This section determines the share of Rb replaced by Cs at which RbH (rock salt) attains a volume per atom of 30.60 Å³, with a tolerance of 0.20 Å³. All runs use PBEsol in VASP 6.6.1. Runs are possible at 0, 25, 50, 75 and 100 % and at no other setting.

The search starts at 50 %, where the value is 28.66 Å³.
With the value below the target, a probe at 25 % follows. It returns 27.44 Å³.
The last two runs define a straight line. It meets the target at roughly 90 %, so the next run is at 100 %. The value is 30.69 Å³.
With this result the target is met within the tolerance. In total the search took three runs.